Which of 11 crystals of 5 elements has a formation energy of -1.589 eV/atom, within 0.080 eV/atom? You calculate the formation energy for one candidate at a time with PBEsol in VASP 6.6.1.

The table below lists the mean nearest-neighbour distance of each candidate, taken from earlier calculations.

```
candidate       structure  mean nearest-neighbour distance (Å)
Al3Ga2InAs3P3          Cm                               2.3998
Mg4GeSnSe4O4           Cm                               2.0619
CsSnIBrCl            Pmm2                               3.0574
BaSrCa2Sb2O          Imm2                               2.7774
Mg2Zn4CdSnO8           P1                               2.0025
AlIn5SbAs3P2           Cm                               2.5582
TaNbAl2Pb4O12      I4/mmm                               2.0817
SrCaRuSnO6           P4mm                               2.1023
ScIn2SbTe3Se3        Imm2                               2.8318
La3Sc2Al2BiO12        P-4                               2.0261
MgHfZnSnO6             R3                               2.0141
```

Past results for crystals of 5 elements guide the search. In these crystals a larger mean nearest-neighbour distance mostly means a higher formation energy.

The search begins with ScIn2SbTe3Se3. The calculation yields a formation energy of -0.452 eV/atom.

Since the value exceeds the target, Al3Ga2InAs3P3 comes next, with a smaller mean nearest-neighbour distance of 2.3998 Å. It gives -0.388 eV/atom.

The rule of thumb fails for Al3Ga2InAs3P3, whose result lies further from the target. Other factors besides the mean nearest-neighbour distance matter, and the search continues. To bring the value down, you take Mg2Zn4CdSnO8, with a smaller mean nearest-neighbour distance (2.0025 Å), and obtain -1.650 eV/atom.

That matches the target of -1.589 eV/atom, and the search ends after three runs.